Our goal was a maximum zone-centre phonon frequency without LO shift of 390.60 cm⁻¹, within 0.80 cm⁻¹, for ZnCdSi2As4 (I-4). The question was which biaxial strain in the (100) plane gave this, and we found out by calculation with PET-MAD-S 1.6 in UPET. We could only run calculations at -1, 0, +1 and +2 %, so we limited the search to these settings.

As a starting point we chose 0 %. The result was 384.71 cm⁻¹. That was too low. To learn which way the value changed, we ran a second calculation at +2 %, which gave 374.80 cm⁻¹. From the last two points, a straight line gave about −1.2 % for the target. The nearest available setting was −1 %. It gave 390.45 cm⁻¹. That result fell within the tolerance of the target, and we ended the search after three runs.